The density of states near the Fermi level of ZrCuSiAs (P4/nmm) is to be brought to 0.532 states/eV per atom, within 0.010 states/eV per atom, by a suitable choice of thickness of a film with (100) faces. The calculations use PBEsol in VASP 6.6.1. Only the settings 3.6, 5.5, 7.3 and 9.1 Å are available for runs.

At 9.1 Å, the first run yields 0.406 states/eV per atom. A result below the target from the first run, made at an extreme setting, leaves only one side of the range to explore. The search therefore moves to 7.3 Å, where the value is 0.528 states/eV per atom. The target, 0.532 states/eV per atom, is reached within the tolerance, so the search ends.